I am searching 13 crystals of space group Cm for a minimum direct gap of 1.6 eV, within 0.2 eV, calculating one candidate at a time with mBJ in VASP. Geometries: relaxed earlier with r2SCAN, then kept fixed for these calculations.

The mean atomic mass is already known for every candidate and is listed below.

```
candidate,mean atomic mass (u)
ScAl3O6,22.2
Bi3SbTe5Se,146.6
MgZnTe2,86.2
Al2Ga2SiO8,26.9
Sc2Cd3SnO8,48.1
CaZrO3,35.9
Bi3AsTe5Se,141.9
Zn2Pb3Se2S3,100.6
MgZn7O8,38.1
Al3GaS6,34.3
Sc3AlIn3N7,43.2
Zn5Te4Se,91.6
MgGe2SnN4,43.0
```

Previous results for crystals of space group Cm link a higher mean atomic mass with a smaller minimum direct gap in most cases, and I choose the next candidate with that in mind.

First run: Bi3AsTe5Se, with a minimum direct gap of 0.8 eV. That is too low, so next is a crystal with a lower mean atomic mass: Zn5Te4Se, at 91.6 u. It gives 2.3 eV. By a straight line through the last two points, the target lies at a mean atomic mass of about 115.1 u. Of the candidates left, Zn2Pb3Se2S3 is closest with 100.6 u. It gives 2.0 eV. Stopping the search. By the guiding rule and what I have computed, the mean atomic mass of the crystal I am after should sit between 100.6 u and 141.9 u. None of the remaining candidates lies there. Closest so far: Zn2Pb3Se2S3, at 2.0 eV.